## Finding the biaxial strain in the (0001) plane at which Si6Ge7Sn (R3) reaches a target minimum direct gap

This section seeks the biaxial strain in the (0001) plane that brings the minimum direct gap of Si6Ge7Sn (R3) to 1.02 eV, within 0.02 eV. The calculations are done with PBEsol in GPAW 26.7.0. Only the settings -1.6, -0.8, 0, +0.8 and +1.6 % were available for the runs.

First, 0 % is tried, giving 1.22 eV. One run does not reveal in which direction a lower value lies, so a second run is made at -1.6 %. The result is 1.31 eV.

The direction of the last step was wrong, and +0.8 %, on the opposite side, is tried next. The result is 1.02 eV. With this value inside the tolerance, the search is complete after three runs.

For reference, every run discussed in this section is collected in the following table in chronological order.

```
strain (%),minimum direct gap (eV)
0,1.22
-1.6,1.31
0.8,1.02
```